Which of 10 crystals of space group I4/mcm has a longitudinal speed of sound of 6.4 km/s, within 0.1 km/s? The longitudinal speed of sound is calculated with SevenNet-l3i5 in SevenNet 0.13.0 for one candidate at a time.

Each candidate's mean atomic mass is known beforehand and appears in the table below.

```
candidate  mean atomic mass (u)
WAs2                        111
MnSi2                        37
W5SiB2                      121
Al5Co                        32
Al5Ru                        39
Ba3HfO5                      74
FePb2                       157
RbO3                         33
Al5Ni                        32
In2Ni                        96
```

Since earlier results for crystals of space group I4/mcm show a higher mean atomic mass mostly going with a lower longitudinal speed of sound, the candidates are chosen accordingly. The first candidate is In2Ni, and its longitudinal speed of sound comes out as 3.6 km/s. That is too low, so a crystal with a lower mean atomic mass comes next: Al5Co, whose mean atomic mass is 32 u. It gives 6.4 km/s. Since this is within the tolerance of the target value, this crystal is the one that was looked for, found after two runs.